The task is to find the biaxial strain in the (0001) plane for which the strain normal to the plane of Ga4Se3S (R3m) equals -0.9 %, allowing 0.1 %. Runs are done with PET-OMat-S+D3(BJ) in UPET 0.3.1. The available settings are -1.6, -0.8, +0.8 and +1.6 %. No runs are possible between or beyond them.

First run at +0.8 %: -0.4 %. The result is too high, and a crystal that is stretched in a plane usually gets thinner across it. Moved to +1.6 % accordingly, which gives -0.9 %. Target reached: +1.6 % gives -0.9 %. Search finished after two runs.